For LaS (rock salt), the share of La replaced by Sc was sought at which the density equalled 3.739 g/cm³ to within 0.100 g/cm³. All runs used PBEsol in Quantum ESPRESSO. Runs were restricted to 0, 33.3, 66.7 and 100 %.

A first calculation at 66.7 % returned 4.590 g/cm³.

The first value was above the target. A probe at 0 % was made next and yielded 5.802 g/cm³.

Reversing direction after the wrong step, a run at 100 % yielded 3.758 g/cm³.

That value lay within the tolerance, and the search was closed.

A complete log of the runs, in order of execution, follows.

```
share replaced (%)  density (g/cm³)
66.7                          4.590
0                             5.802
100                           3.758
```